Runs with PBE in GPAW 26.7.0 are used to find the biaxial strain in the (10-10) plane at which the density of BaMg2P2 (P-3m1) equals 3.13 g/cm³ within 0.01 g/cm³. Calculations are available only at the following settings: -1.2, 0, +1.2 and +2.4 %.

Starting at 0 %, the run gives 3.25 g/cm³.

The value so far is too high. Since stretching a crystal usually lowers its density, the next run moves to +1.2 %, which gives 3.19 g/cm³.

The linear estimate from the last two runs is about +2.4 %. We take +2.4 %, the nearest setting available, and obtain 3.14 g/cm³.

This lies within the tolerance of the target, so the search ends after three runs.